### Screening crystals of space group P2_1/m for a target formation energy

Which of 16 crystals of space group P2_1/m has a formation energy of −0.82 eV/atom, within 0.07 eV/atom? We calculate the formation energy one candidate at a time with PBEsol in Quantum ESPRESSO. The mean nearest-neighbour distance of each candidate is known from earlier calculations, as listed below.

| candidate | mean nearest-neighbour distance (Å) |
|---|---|
| WMoO6 | 1.8158 |
| Si2GeN4 | 1.7490 |
| ZrHfCN | 2.2794 |
| CoRuB2 | 2.0182 |
| ScVB2 | 2.0632 |
| Ta3VC4 | 2.1583 |
| ZrTi3Si4 | 2.4934 |
| HfTiSi2 | 2.5162 |
| NaHO | 1.4277 |
| BaCSNCl | 1.9923 |
| ZrNb | 2.8253 |
| Sc3AlN4 | 2.1582 |
| In6Se7 | 2.7178 |
| TiIrSi2 | 2.4257 |
| MgSnO2 | 2.0357 |
| TaVO5 | 1.8024 |

Earlier results show that crystals of space group P2_1/m with a larger mean nearest-neighbour distance mostly have a higher formation energy. The selection follows this trend.

1. We start with MgSnO2, whose formation energy comes out as −1.86 eV/atom.
2. Too low. A larger mean nearest-neighbour distance is needed, so HfTiSi2 (mean nearest-neighbour distance 2.5162 Å) is calculated, giving −0.86 eV/atom.

The search stops here: this is the crystal sought.